To find a Fermi velocity of 8.7 ×10⁵ m/s, within 0.4 ×10⁵ m/s, among 12 crystals that contain indium, we evaluate the candidates one at a time with TPSS in VASP 6.6.1. The crystal structures rest on a relaxation with r2SCAN, carried out before the present calculations. The table below lists the mean atomic mass of each candidate, which is already known.

```json
[
  {"candidate": "InAuPd2", "structure": "P4/mmm", "mean atomic mass (u)": 131.2},
  {"candidate": "InCuPd2", "structure": "Heusler", "mean atomic mass (u)": 97.8},
  {"candidate": "Zr2TiIn", "structure": "P4/mmm", "mean atomic mass (u)": 86.3},
  {"candidate": "LaInN2", "structure": "P4/mmm", "mean atomic mass (u)": 70.4},
  {"candidate": "AlInAs2", "structure": "P-6m2", "mean atomic mass (u)": 72.9},
  {"candidate": "AlInBi2", "structure": "Amm2", "mean atomic mass (u)": 139.9},
  {"candidate": "InAg2Au", "structure": "P4/mmm", "mean atomic mass (u)": 131.9},
  {"candidate": "InAlSb2", "structure": "Amm2", "mean atomic mass (u)": 96.3},
  {"candidate": "La2InSi", "structure": "Amm2", "mean atomic mass (u)": 105.2},
  {"candidate": "In3Ag", "structure": "Cmmm", "mean atomic mass (u)": 113.1},
  {"candidate": "TiIn2Ag", "structure": "P3m1", "mean atomic mass (u)": 96.3},
  {"candidate": "InAs", "structure": "rock salt", "mean atomic mass (u)": 94.9}
]
```

The search draws on a trend among crystals that contain indium: in earlier results, those with a higher mean atomic mass mostly show a higher Fermi velocity.

1. A calculation for Zr2TiIn, the first candidate, yields 2.8 ×10⁵ m/s.
2. To raise the result, the next candidate is InAuPd2, whose mean atomic mass of 131.2 u is higher. It gives 6.3 ×10⁵ m/s.
3. Since the value is too low, the search moves to AlInBi2, whose mean atomic mass is higher at 139.9 u. Its result is 8.9 ×10⁵ m/s.

This crystal is the one the search looks for, so the search ends.